Which of these 14 antimony-doped crystals has a substitution energy of 1.43 eV, within 0.20 eV? We calculate the substitution energy one candidate at a time, using HSE06 in the unnamed code. The table lists the distance to the site's neighbours for each candidate, from earlier calculations.

\begin{tabular}{lrrr}
\hline
candidate & crystal structure & defect & mean distance to neighbours (Å) \\
\hline
MoP2 & Cmc2\_1 & Sb-doped, cell of 36 atoms & 2.385 \\
ZnCu2SiS4 & Pmn2\_1 & Sb-doped, cell of 32 atoms & 2.492 \\
Zn4CdTe4Se & Imm2 & Sb-doped, cell of 50 atoms & 2.972 \\
Cu3AsSe4 & I-42m & Sb-doped, cell of 32 atoms & 2.565 \\
CuAgHgGeTe4 & I-4 & Sb-doped, cell of 32 atoms & 2.843 \\
Zr3Ti3SiGe2 & P-62m & Sb-doped, cell of 54 atoms & 2.870 \\
In4CuAg3Te8 & P-4 & Sb-doped, cell of 32 atoms & 2.735 \\
MgSe & wurtzite & Sb-doped, cell of 48 atoms & 2.903 \\
GeSn2Te4 & P-1 & Sb-doped, cell of 35 atoms & 3.060 \\
Cu2GeS3 & Imm2 & Sb-doped, cell of 30 atoms & 2.517 \\
NbBr2O & – & Sb-doped, sheet, cell of 32 atoms & 2.213 \\
Nb3Sn & Pm-3n & Sb-doped, cell of 32 atoms & 2.937 \\
FeSi & CsCl type & Sb-doped, cell of 32 atoms & 2.438 \\
Ga2S3 & P6\_1 & Sb-doped, cell of 30 atoms & 2.603 \\
\hline
\end{tabular}

Guide for the choice: among antimony-doped crystals, a larger distance to the site's neighbours has mostly come with a lower substitution energy in earlier results.

We start with Sb-doped Zr3Ti3SiGe2. Result: −0.02 eV. Too low. We choose Sb-doped Ga2S3, with a smaller distance to the site's neighbours of 2.603 Å. It gives 2.35 eV. By a straight line through the last two results, the target lies near 2.707 Å in distance to the site's neighbours. Sb-doped In4CuAg3Te8 is closest at 2.735 Å. It gives 1.41 eV. The target was 1.43 eV. This crystal meets it, so the search stops.